The pressure at which ZnSO4 (F-43m) reaches a given volume per atom

At what pressure does the volume per atom of ZnSO4 (F-43m) come to 20.19 Å³, within 0.07 Å³? This is answered by calculations with PET-OMat-S, carried out in UPET. The data set contains runs for 0, 1.5, 3, 4.5 and 6 GPa, and for no other settings.

Starting at 3 GPa, the calculation gives 19.45 Å³.

So far the value is too low. It is known that pressure lowers the volume per atom. This points to 1.5 GPa as the next setting, and the run there gives 19.81 Å³.

The last two runs define a straight line that meets the target at about -0.1 GPa. The nearest setting available is 0 GPa, where the calculation gives 20.20 Å³.

Since this falls within the tolerance, the search is complete.